## Locating the biaxial strain in the (0001) plane at which SnSeS (P6_3mc) reaches a target minimum direct gap

Calculations with B3PW91 in PySCF determine the biaxial strain in the (0001) plane at which SnSeS (P6_3mc) has a minimum direct gap of 2.011 eV, to within 0.002 eV. Before these calculations, all structures had been relaxed with PBE+D3(BJ). The available settings are limited to -0.8, 0, +0.8 and +1.6 %.

First run, at +1.6 %: 1.908 eV. The first run used the setting at one end of the range, and its value came out too low. That leaves only the settings on one side, so +0.8 % is tried next. It gives 2.011 eV. The result lies within tolerance. Total: two runs.